## On the strain along [001] under uniaxial stress at which TaNbCo6 (P4/mmm) attains a prescribed mean nearest-neighbour distance

To find the strain along [001] under uniaxial stress that brings the mean nearest-neighbour distance of TaNbCo6 (P4/mmm) to 2.5449 Å within 0.0020 Å, a series of SevenNet-0 calculations was run in SevenNet 0.13.0. Calculations are, however, available only at 0, +1.5, +3 and +4.5 %, so the answer must be drawn from these settings alone.

The calculation at +4.5 % returns 2.5339 Å. At the extreme setting tried first, the value came out too low. This leaves only the settings on one side of it, and of these +3 % is the next to be tried, yielding 2.5462 Å.

The target of 2.5449 Å is thereby met to within the tolerance, and the search stops here. By interpolation, the setting that gives precisely 2.5449 Å is about +3.16 %.